I look among 8 crystals of space group P4mm for one with a formation energy of -0.2429 eV/atom within 0.0400 eV/atom, calculating each candidate in turn with PBEsol in GPAW.

The mean atomic mass of each candidate is already known and is listed below.

| candidate | mean atomic mass (u) |
|---|---|
| GaAgTeSe | 96.0 |
| ZrSnO3 | 51.6 |
| NbW2Mo | 139.1 |
| ZnInCdPd | 99.8 |
| TaBi2SbO10 | 62.9 |
| Li2Ni2CS | 29.2 |
| Cu3TeSe | 79.4 |
| TiNbAl5Cu2Rh5 | 65.5 |

For crystals of space group P4mm, a higher mean atomic mass has mostly gone with a higher formation energy in earlier results, and this guided my choice.

Starting with ZrSnO3, I obtain a formation energy of -2.4909 eV/atom.

Since the value is below the target, I choose NbW2Mo, whose mean atomic mass is higher at 139.1 u. Its result is -0.0743 eV/atom.

Too high, so next comes ZnInCdPd with a lower mean atomic mass of 99.8 u, giving -0.2369 eV/atom.

It matches the target of -0.2429 eV/atom, so the search ends with this crystal.